The aim here is to find the biaxial strain in the (0001) plane that gives NbWS4 (P-6m2) a maximum zone-centre phonon frequency without LO shift of 415.29 cm⁻¹ within 0.80 cm⁻¹. All calculations were done with PBE+D3(BJ) in the unnamed plane-wave code. Only -1, -0.5, 0, +0.5 and +1 % can be used as settings.

The first run, at 0 %, gives 418.90 cm⁻¹. The first result exceeds the target. To find out which way to go, I made a second run at +1 % and obtained 411.36 cm⁻¹. A linear estimate from the last two points gives about +0.48 %, so I chose the nearest available setting, +0.5 %. This yields 415.12 cm⁻¹. This falls within the tolerance, which ends the search after three runs.

All runs discussed above are listed in the table that follows, from first to last.

```
strain (%)  max. phonon at Γ, no LO shift (cm⁻¹)
0                                         418.90
1                                         411.36
0.5                                       415.12
```